We search for the biaxial strain in the (0001) plane that brings the band gap of GeTe (R3m) to 0.615 eV within 0.006 eV, using PBEsol in FLEUR. The crystal structures come from an earlier relaxation with PBE. The available runs cover 0, +0.75, +1.5 and +2.25 % and no settings in between.

The search begins at 0 %, which gives 0.526 eV.

The search opens at the extreme end of the range, and the result there is too low. That leaves settings on one side only. We run +1.5 % next and obtain 0.613 eV.

This lies within the tolerance around the target of 0.615 eV, so the search stops after two runs.